Finding a wanted maximum zone-centre phonon frequency without LO shift among crystals of space group R3

Among 8 crystals of space group R3, I wanted to find one with a maximum zone-centre phonon frequency without LO shift of 149.8 cm⁻¹, allowing 6.0 cm⁻¹. Rather than calculating all of them, I computed the maximum zone-centre phonon frequency without LO shift with PBE+D3(BJ) in GPAW 26.7.0 for one candidate after another. For each candidate I already have the bulk modulus from previous calculations, which the following table lists.

| candidate | bulk modulus (GPa) |
|---|---|
| TiPbBr6 | 12.9 |
| TiPbCl6 | 14.3 |
| ZnGeBr6 | 16.7 |
| TiPbI6 | 12.7 |
| HfCdCl6 | 13.5 |
| SnPbI6 | 12.0 |
| BiSbI6 | 11.9 |
| YScCl6 | 15.1 |

My choice is guided by earlier results for crystals of space group R3, in which those with a higher bulk modulus mostly also show a higher maximum zone-centre phonon frequency without LO shift.

I began with YScCl6, for which the maximum zone-centre phonon frequency without LO shift comes out as 314.7 cm⁻¹. Since the value exceeds the target, the next candidate should have a lower bulk modulus. I chose BiSbI6 (11.9 GPa) and obtained 151.4 cm⁻¹. This crystal is the one sought, and two runs were enough to find it.